We used UPET 0.3.1 with PET-OMat-S to work out which biaxial strain in the (001) plane gave Co3Ni2IrRu2 (Pmmm) a strain normal to the plane of 0.6 %, allowing 0.2 % either way. Only the settings -1.5, -0.75, +0.75 and +1.5 % are admissible for the calculations.

At +0.75 %, the starting point, the calculation gave -0.8 %.

Since a crystal that is stretched in a plane usually gets thinner across it, and our value was too low, we went to -0.75 % next. It came out at 0.7 %.

That landed within the tolerance, which ended the search.